Effect of biaxial strain in the (001) plane on the band gap of SiGe5N8 (F-43m), with a target value in view

At which biaxial strain in the (001) plane does the band gap of SiGe5N8 (F-43m) reach 1.67 eV, within 0.01 eV? I answer this with PBEsol calculations in Quantum ESPRESSO. The settings I can compute are limited to -3, -2, -1 and 0 %.

Starting at 0 %, I get 1.91 eV. My first run used the setting at one end of the range, and its result came out too high. That leaves only settings on one side, so I ran -1 % next, which gives 1.83 eV. From a straight line through the last two points, the target lies at roughly -3.0 %. I use -3 % and get 1.67 eV. This result lies within the tolerance of the target, and I stop after three runs.